**Which biaxial strain in the (0001) plane gives the minimum direct gap we want for ZnSiN2 (P3m1)**

Goal: find the biaxial strain in the (0001) plane that brings the minimum direct gap of ZnSiN2 (P3m1) to 0.773 eV, give or take 0.009 eV. Method: PBEsol, code: VASP. The setup allows runs at -0.75, 0, +0.75 and +1.5 % and at nothing in between.

We start at 0 % and get 0.718 eV. Too low, but one point says nothing about the direction. A second run at −0.75 % gives 0.774 eV.

That meets the target of 0.773 eV within the tolerance, so no further runs are needed. For exactly 0.773 eV, interpolation between the runs gives about −0.737 %.